At which biaxial strain in the (110) plane does the density of LaRu2P2 (I4/mmm) come to 7.62 g/cm³, within 0.03 g/cm³? We settle this by calculations with WC in SIESTA 5.4.2. Calculations are available only at the following settings: -2.4, -1.2, 0, +1.2 and +2.4 %.

A first calculation at 0 % yields 7.76 g/cm³.

With the result too high, we can rely on a simple physical fact: stretching a crystal usually lowers its density. The setting that this suggests next is +1.2 %, and it gives 7.61 g/cm³.

With that, the target is met within the tolerance, and the search ends.